At which biaxial strain in the (0001) plane does the mean nearest-neighbour distance of TiB2 (P6/mmm) reach 1.96 Å, within 0.01 Å? This is answered with WC calculations in SIESTA 5.4.2. Only the following settings can be run: -4.5, -3, -1.5 and 0 %.

Run 1 is at −1.5 %. It gives 1.93 Å. Current value: too low. Because stretching a crystal usually moves its atoms apart, the search moves toward 0 %. Result: 1.96 Å. That is close enough to the target 1.96 Å, and the search ends after two runs.